The aim of this search is to find which of 11 crystals with the half-Heusler structure has a lattice parameter a of 6.07 Å, within 0.03 Å. The lattice parameter a is calculated for one candidate at a time with LDA in ABINIT.

The known values of mean atomic mass for the candidates are collected in the table below.

| candidate | mean atomic mass (u) |
|---|---|
| TaRuP | 104.3 |
| NbFeBi | 119.2 |
| InNiSn | 97.4 |
| NbFeSb | 90.2 |
| TiRuTe | 92.2 |
| NbInPt | 134.3 |
| VWSi | 87.6 |
| CaAuBi | 148.7 |
| LiMgBi | 80.1 |
| LiMgN | 15.1 |
| NbFeAs | 74.6 |

Earlier results for crystals with the half-Heusler structure show that those with a higher mean atomic mass mostly have a larger lattice parameter a, and this guides the choice of candidates.

1. The search started from CaAuBi, for which the calculated lattice parameter a is 6.76 Å.
2. The last result is too high, so a crystal with a lower mean atomic mass was taken next: InNiSn, with a mean atomic mass of 97.4 u. It gave 6.07 Å.

The result matches the target of 6.07 Å, so this is the crystal that was looked for.